This section searches 14 crystals that contain titanium for a formation energy of -2.4841 eV/atom, with a tolerance of 0.1000 eV/atom. We compute the formation energy of one candidate after another with PBE in the unnamed code.

Previous calculations provide the mean nearest-neighbour distance of all candidates, and the following table summarizes them.

```
candidate   structure  mean nearest-neighbour distance (Å)
Ti3NbO8          P2/m                                 1.98
TiTaAlC        P6_3mc                                 2.32
TiCr2Mo       Heusler                                 2.61
ZrTi3CrN5        I4mm                                 2.07
Ca2TiRuO6        I4/m                                 2.06
Sr2TiSnO6        I4/m                                 2.11
La2TiAlSe6     P4/mmm                                 2.67
TiV3SnC3         P3m1                                 2.06
Ti2CoNiSi2     P2_1/m                                 2.39
Ti2NbRu4W        Pmmm                                 2.66
YTiAl2O6        I-42m                                 1.95
Ti3NbSi8           Cm                                 2.51
HfTi2Mo3N6       P3m1                                 2.15
ZrTi3Al3Ga         Pm                                 2.82
```

Earlier calculations on crystals that contain titanium reveal a trend: the crystals with a larger mean nearest-neighbour distance mostly show a higher formation energy as well. The search follows this trend. We take YTiAl2O6 first and obtain a formation energy of -2.9068 eV/atom. The value lies below the target. We therefore choose Ca2TiRuO6, with a larger mean nearest-neighbour distance of 2.06 Å, and obtain -2.4545 eV/atom. With this crystal the search reaches its goal. It takes two runs in all.